**Setting the electron affinity of Sn (diamond) through the thickness of a hydrogen-capped film with (110) faces**

The electron affinity of Sn (diamond) is to be brought to 3.50 eV, within 0.04 eV. The required thickness of a hydrogen-capped film with (110) faces is found by runs with PBEsol+D3(BJ), done in GPAW. A separate method, PBE, was used earlier to relax the structures. Only the settings 4.7, 7, 9.4 and 11.7 Å are available for runs.

First, 11.7 Å is tried. It gives 4.26 eV. Too high a value was returned by the first run. That run had been made at an extreme setting. For this reason the remaining candidates all lie on one side, and 7 Å is taken next. The result is 3.83 eV. Moving on in the same direction, 4.7 Å is tried. It gives 3.52 eV. With this, the tolerance is met after three runs. No further runs are made.